**Finding the pressure that gives AlGa6SbAs6 (Cm) a wanted band gap**

At which pressure does the band gap of AlGa6SbAs6 (Cm) reach 1.406 eV, within 0.020 eV? This is answered with HSE06@PBE calculations in GPAW. These values rest on structures relaxed earlier with PBEsol. Only the following settings can be run: 0, 1, 2 and 4 GPa.

At 2 GPa the result is 1.219 eV.

This is too low, and one run does not show which way to go, so a second run is made at 4 GPa. It gives 1.415 eV.

The run at 4 GPa gives 1.415 eV, close enough to 1.406 eV. The search is finished after two runs.

Between the runs, an interpolation puts the exact value of 1.406 eV at about 3.91 GPa.